For Al2AsP (R3m), the pressure is sought at which the mean nearest-neighbour distance equals 2.348 Å within 0.004 Å. The search uses GFN1-xTB as implemented in tblite. It should be borne in mind that the workflow permits runs at 0, 2, 4 and 8 GPa alone.

At 2 GPa, the starting point, the result is 2.365 Å.

It is known that pressure usually brings the atoms closer together. With the present value too high, the search therefore moves to 4 GPa, which returns 2.346 Å. The target is reached to within tolerance, and the search ends.